Dependence of the density of Al5Cu3Pt2 (P4/mmm) on biaxial strain in the (001) plane

At which biaxial strain in the (001) plane does the density of Al5Cu3Pt2 (P4/mmm) come to 8.51 g/cm³, within a tolerance of 0.01 g/cm³? This is established through calculations with PBE using VASP. The set of permitted settings comprises -1.5, -0.75, 0, +0.75 and +1.5 % and nothing beyond these.

An initial calculation at −0.75 % yields 8.53 g/cm³. The result so far is too high. The relation that stretching a crystal usually lowers its density determines the side on which the search continues, and the calculation at +0.75 % yields 8.43 g/cm³.

Since the runs at −0.75 % and +0.75 % enclose the target, a setting between them, 0 %, is chosen next. It yields 8.47 g/cm³. Although the results for the adjacent settings −0.75 % and 0 % enclose the target of 8.51 g/cm³, both lie outside the tolerance. Of the two, −0.75 % gives the closer value, 8.53 g/cm³. On a linear interpolation the target would be reached at about −0.50 %.